Goal: find the share of Se replaced by P at which the lattice parameter a of HfSe2 (CdI2 type) reaches 3.714 Å, within 0.004 Å. Calculations with PBE+D3(BJ) in GPAW answer this. Calculations are available at 0, 5.56, 12.5 and 25 % and at no other settings.

First run at 12.5 % gives 3.688 Å.

That is too low, and one run does not show which way to go, so a second run is made at 5.56 %. It gives 3.705 Å.

Following a straight line through the last two runs, about 1.9 % should hit the target. At 0 %, the nearest setting available, the result is 3.716 Å.

Target reached within the tolerance after three runs, so no further runs are needed.

Runs described so far, listed in the order made:

\begin{tabular}{lr}
\hline
share replaced (\%) & a (Å) \\
\hline
12.5 & 3.688 \\
5.56 & 3.705 \\
0 & 3.716 \\
\hline
\end{tabular}